The biaxial strain in the (001) plane at which the maximum zone-centre phonon frequency without LO shift of AlInSbAs (Pmm2) reaches 320.60 cm⁻¹, within 1.00 cm⁻¹, was determined from PBE calculations performed with GPAW. Runs can be performed only at the settings -1.2, 0, +1.2 and +2.4 %, and no intermediate values are accessible.

The first calculation, performed at +2.4 %, yielded 304.02 cm⁻¹.

The first run was performed at an end of the range of settings and fell short of the target. The remaining candidates therefore lay on one side only, and the calculation was repeated with 0 %, giving 316.85 cm⁻¹.

A linear estimate based on the last two results places the target near -0.7 %. The closest available setting is -1.2 %, at which 323.29 cm⁻¹ was obtained.

The search ends without a suitable setting. The target of 320.60 cm⁻¹ lies between the results for the neighbouring settings -1.2 % and 0 %, but neither of them is within the tolerance. The closest result, 323.29 cm⁻¹, is obtained with -1.2 %. Linear interpolation between the two results places the target at approximately -0.7 %.